# Screening crystals that contain lanthanum for a chosen elastic constant C11

We search 10 crystals that contain lanthanum for one with an elastic constant C11 of 239.80 GPa, within 7.00 GPa. Each candidate is calculated separately with MACE-MPA-0 in MACE. The table lists the formation energy of each candidate from earlier calculations.

```
candidate   structure  formation energy (eV/atom)
LaGeAs          I-4m2                       -0.81
LaScB2O6          R-3                       -3.23
CaLaTa2O6       Fm-3m                       -2.91
RbLaBi         I4/mmm                       -0.56
LaInRh2Sb        I4mm                       -0.68
LaGe3      Cu3Au type                       -0.45
La2Cu2Ag       P4/mbm                       -0.22
La7Co3         P6_3mc                       -0.13
LaYCu2Sb4        P4mm                       -0.68
LaGa2BiO6       P-3m1                       -2.19
```

We use a trend from earlier results for crystals that contain lanthanum: where the formation energy is higher, the elastic constant C11 is mostly lower.

We start with LaInRh2Sb, which gives 94.01 GPa. Too low. Next is LaGa2BiO6, whose formation energy is lower, at -2.19 eV/atom. The result is 158.39 GPa. Below target. LaScB2O6 has a lower formation energy, -3.23 eV/atom, and gives 235.35 GPa. This crystal is the one we were looking for.